# What biaxial strain in the (001) plane gives MgO (rock salt) the density we want?

We want the biaxial strain in the (001) plane at which MgO (rock salt) has a density of 3.735 g/cm³, to within 0.006 g/cm³, and we find it with PET-MAD-S 1.6 calculations in UPET. Only -2.4, -1.6, -0.8 and 0 % are available as settings for the runs.

A first calculation at -0.8 % yields 3.647 g/cm³. The value so far is too low. Since stretching a crystal usually lowers its density, the next setting to try is -2.4 %, which gives 3.732 g/cm³. That is close enough, and the search ends.